We ask at which biaxial strain in the (001) plane the density of Mg10GaTl (C2) reaches 3.28 g/cm³, within 0.01 g/cm³, and answer this with calculations using PBE in VASP. Runs are available at -4.5, -3, -1.5 and 0 % and at no other settings.

Starting at 0 %, we find 3.19 g/cm³.

The search now has a value that is too low. Because stretching a crystal usually lowers its density, it turns to -1.5 %, and this run produces 3.23 g/cm³.

A linear estimate places the target at about -3.4 %. Taking the nearest available setting, -3 %, we obtain 3.26 g/cm³.

From the last two runs, a linear estimate gives about -4.0 %. The nearest setting we can use is -4.5 %, which yields 3.28 g/cm³.

This is within the tolerance of the target value, so the search ends.